## Finding the thickness of a film with (101) faces at which Hf2Ge (I4/mcm) reaches a target density of states near the Fermi level

The question: at which thickness of a film with (101) faces does the density of states near the Fermi level of Hf2Ge (I4/mcm) reach 0.697 states/eV per atom, within 0.020 states/eV per atom? We answer it with PBEsol calculations in SIESTA 5.4.2. The available settings are 4.1, 6.2, 8.2 and 10.3 Å. No other values can be run.

We start at 6.2 Å. The result is 0.908 states/eV per atom.

That is above the target. A single run cannot tell the direction, so we also try 8.2 Å. It gives 0.704 states/eV per atom.

That is close enough to 0.697 states/eV per atom. We stop here.